A crystal with a mean nearest-neighbour distance of 2.749 Å, within 0.020 Å, was searched for among 10 crystals that contain oxygen. To this end, the mean nearest-neighbour distance was computed with GPAW, using WC, for one candidate at a time. Values of the mean atomic mass, available for all candidates beforehand, are collected below.

```
candidate,structure,mean atomic mass (u)
ScTaO4,I-4m2,48.32
Sr3SnO,Pm-3m,79.51
LiInO,P4/mmm,45.92
ZrSi2O6,C2,27.04
GeO2,P4_12_12,34.88
BaTiO3,Amm2,46.64
HfZnO3,R3c,58.37
BaSrZr2O6,Fm-3m,50.34
TiO2,fluorite,26.62
LiBO2,I-42d,12.44
```

Candidates were selected with the help of earlier results for crystals that contain oxygen, which show that a higher mean atomic mass mostly coincides with a larger mean nearest-neighbour distance.

The search was started with LiInO, giving 2.157 Å. The value being below the target, the next candidate was HfZnO3, which has a higher mean atomic mass (58.37 u). It gave 2.002 Å. The value for HfZnO3 runs against the assumed trend and lies further from the target, which shows that more than the mean atomic mass is involved. Further candidates were considered. As the value was too low, Sr3SnO was taken next because of its higher mean atomic mass of 79.51 u. A value of 2.762 Å was obtained. Agreement within the tolerance was thereby obtained, and the search among the crystals was ended after three runs.